### A worked example: setting the volume per atom of Ni3PdGe4 (Pm) through the biaxial strain in the (010) plane

We wish to determine the biaxial strain in the (010) plane that brings the volume per atom of Ni3PdGe4 (Pm) to 13.730 Å³, to within 0.010 Å³. The calculations are made in Quantum ESPRESSO with PBEsol. The calculations can be carried out only at the following settings: -2.4, -1.6, -0.8 and 0 %.

To begin with, we try 0 %, and the result is 13.795 Å³.

Our result is too high, and we use what is known to decide the next step. As stretching a crystal usually gives it more volume, the appropriate setting is -1.6 %. With it we obtain 13.649 Å³.

If we draw a straight line through the last two runs, it meets the target at roughly -0.71 %. We therefore take the nearest available setting, -0.8 %, and obtain 13.729 Å³.

With this result the target is met within the tolerance. In total the search required three runs.

To close this part, the runs are shown once more in a single table, in the order in which they were done.

```
strain (%)  volume per atom (Å³)
0                         13.795
-1.6                      13.649
-0.8                      13.729
```